**Selecting from films that contain sulfur by electron affinity**

Which of 14 films that contain sulfur has an electron affinity of 3.046 eV, within 0.070 eV? To answer this, we calculate the electron affinity with LDA in SIESTA, one candidate at a time.

The following table shows the mean nearest-neighbour distance of the candidates, as found in earlier calculations.

| candidate | crystal structure | film | mean nearest-neighbour distance (Å) |
|---|---|---|---|
| PbS(001) | rock salt | 11.8 Å | 2.76 |
| MgCdTeS(11-20) | R3m | 8.6 Å | 2.51 |
| MgZnSeS(11-20) | P3m1 | 4.0 Å | 2.32 |
| HfSO(001) | P2_13 | 11.3 Å | 2.15 |
| Ge2TeS(11-20) | R3m | 10.0 Å | 2.53 |
| CdHgSeS(11-20) | R3m | 8.5 Å | 2.51 |
| SrCu2S2(100) | I4/mmm | 11.2 Å | 2.39 |
| Li2S(11-20) | P6_3/mmc | 7.8 Å | 2.30 |
| MgSnCS(11-20) | R3m | 3.8 Å | 2.14 |
| K2SCl2O5(010) | – | 11 Å, S at the surface | 1.79 |
| Hg3TeS2(110) | – | 7 Å, S at the surface | 2.62 |
| Cd2TeS(110) | – | 9 Å, S at the surface | 2.57 |
| CdS(110) | zinc blende | 18.5 Å | 2.48 |
| SnS(010) | Pnma | 4.0 Å | 2.58 |

The choice is guided by earlier results for films that contain sulfur. In these, a larger mean nearest-neighbour distance mostly comes with a larger electron affinity.

First we calculate CdS(110) and obtain 4.582 eV.

Too high. MgSnCS(11-20), with a smaller mean nearest-neighbour distance of 2.14 Å, comes next. It yields 4.498 eV.

This is above the target. A smaller mean nearest-neighbour distance should help. K2SCl2O5(010) has a mean nearest-neighbour distance of 1.79 Å, and its result is 3.002 eV.

That is close enough to 3.046 eV, and the search ends with this crystal.